Goal: a uniaxial stress of −2.283 GPa ± 0.400 GPa for TiSi5C6 (P3m1), by varying the strain along [11-20] under uniaxial stress. Calculations: PBEsol, GPAW. The calculations can be run at -1, -0.5, +0.5 and +1 % and at no other setting.

The run at +1 % comes out at 3.869 GPa. The current value is too high. As more stretching needs more tensile stress, −0.5 % is the setting to try next. It gives −2.020 GPa. The target of −2.283 GPa is met within the tolerance, and the search stops here.